### Crystals that contain silicon screened by Grüneisen parameter

Among 14 crystals that contain silicon, a crystal with a Grüneisen parameter of 0.889, within 0.060, was sought. Candidates were calculated one after another with PET-OMAD-S in UPET. Earlier calculations had already given the formation energy of every candidate. These values were as follows.

```
candidate	formation energy (eV/atom)
SrSi (Cmcm)	-0.518
VWSi4 (P4/mmm)	-0.494
SiGe2Pb (P-4m2)	0.208
ScPdSi (Pnma)	-1.068
WMoSi4 (P4/mmm)	-0.521
Cu2HgSiTe4 (I-42m)	-0.068
OsSi (P2_13)	-0.398
Si7Sn (P-43m)	0.069
WSi2 (P6_222)	-0.387
Si5Sn (I-4m2)	0.083
SiC (wurtzite)	-0.268
SiC (P-6m2)	-0.099
V3Si (Pm-3n)	-0.520
WSi2 (I4/mmm)	-0.445
```

The choice of candidates followed earlier results for crystals that contain silicon, in which a higher formation energy mostly came with a smaller Grüneisen parameter.

1. The first candidate was Si5Sn, with a Grüneisen parameter of 0.316.
2. The value lay below the target. WSi2 (P6_222), with a lower formation energy of -0.387 eV/atom, was calculated next and gave 1.815.
3. A linear estimate through the last two results suggested a formation energy near -0.097 eV/atom. The nearest remaining candidate, SiC (P-6m2) at -0.099 eV/atom, yielded 0.926.

With this result, the crystal that had been sought was found after three runs.